This search targets a mean nearest-neighbour distance of 2.663 Å (within 0.003 Å) for CaCd2P2 (P-3m1), varying the pressure. All runs use PBEsol in VASP. Runs can be performed at 0, 1.5, 3 and 6 GPa, but not at any intermediate setting.

We start at 0 GPa, which gives 2.672 Å. So far the value is too high. We know that pressure usually brings the atoms closer together, so the search continues with 1.5 GPa and obtains 2.655 Å. No available setting meets the tolerance. The neighbours 0 GPa and 1.5 GPa bracket the target of 2.663 Å, and 1.5 GPa comes closest at 2.655 Å. Linear interpolation puts the target near 0.8 GPa.